ZrHf2TiO8 (Cmmm): biaxial strain in the (010) plane needed for a given minimum direct gap

Target: minimum direct gap of 2.54 eV for ZrHf2TiO8 (Cmmm), within 0.01 eV. Setting to vary: biaxial strain in the (010) plane. Calculations with PBEsol in VASP 6.6.1. Settings are limited to -2.4, -1.2, 0, +1.2 and +2.4 %. Other values cannot be run.

Initial setting 0 %. Got 2.61 eV.

Too high. One run does not show which way to go. Second run at +1.2 %: 2.54 eV.

This meets the target of 2.54 eV. Done after two runs.